### Using thickness of a film with (001) faces to adjust the density of states near the Fermi level of TiGe2 (Fddd)

For TiGe2 (Fddd), the density of states near the Fermi level depends on the thickness of a film with (001) faces. We look for the setting that gives 0.93 states/eV per atom, within 0.02 states/eV per atom, using PBE in GPAW. The choice is restricted. Runs are possible at 6.6, 8.8, 11 and 13.2 Å, and not at values in between.

The first run, at 13.2 Å, gives 0.72 states/eV per atom. The opening run, at one extreme of the settings, fell short of the target. Because of this, only settings on one side are left. We try 11 Å next and obtain 0.75 states/eV per atom. We moved in the right direction, but not far enough. So we continue to 6.6 Å, which gives 1.07 states/eV per atom. The target is now enclosed by the runs at 6.6 Å and 11 Å. We pick 8.8 Å in between and obtain 0.93 states/eV per atom. This is within the tolerance of the target, so the search ends after four runs.

The runs described so far are gathered below. Each row is one run, listed in the order in which it was made.

```
thickness (Å)  DOS within 0.2 eV of the Fermi level (states/eV per atom)
13.2                                                                0.72
11                                                                  0.75
6.6                                                                 1.07
8.8                                                                 0.93
```